To find the pressure that brings the minimum direct gap of Na2CuCl3 (P-3m1) to 2.27 eV within 0.05 eV, runs with WC in SIESTA are made at several settings. Runs could be performed at 0, 3, 6 and 12 GPa and at no other settings.

Starting at 0 GPa, the value obtained is 1.94 eV. With the first run placed at the extreme end of the range and its result too low, the search could only move in one direction. 3 GPa was therefore tried next, giving 2.26 eV. The result falls within the tolerance, which concluded the search.